Which pressure gives Ge3C (R3m) a lattice parameter a of 3.5951 Å, within 0.0070 Å? Each run is a PET-MAD-S 1.6 calculation in UPET 0.3.1. Calculations can be done at 0, 4, 8 and 12 GPa only.

At 8 GPa the calculation gives 3.4918 Å. The last result is too low, and pressure usually shortens the lattice parameters. The next run therefore uses 0 GPa and gives 3.5925 Å. This is within the tolerance, so the search ends.